At which biaxial strain in the (0001) plane does the mean nearest-neighbour distance of Te (P3_121) reach 2.8761 Å, within 0.0006 Å? This is answered here by calculations with PET-OMat-S in UPET. For reference, the available settings are -1, 0, +1 and +2 %, and no others.

We begin at 0 %, which gives 2.8860 Å.

Since the result is too high and the direction is not yet known, the next run is at +1 %. It yields 2.8815 Å.

A linear estimate based on the two most recent runs points to about +2.2 %. Running at the nearest setting, +2 %, gives 2.8758 Å.

With this, the target of 2.8761 Å is reached within the tolerance, and no further runs are needed.